The mean nearest-neighbour distance of YMo4N5 (P4/mmm) depends on the strain along [001] under uniaxial stress. We look for the setting that gives 1.926 Å, within 0.001 Å. Each run uses PBEsol in VASP. We can run the calculation only at -3, -1.5, 0, +1.5 and +3 %.

At 0 % the calculation gives 1.930 Å.

Our current result is too high. Because stretching a crystal usually moves its atoms apart, we choose -1.5 % next. That run gives 1.926 Å. The result is within the tolerance, so no further run is needed.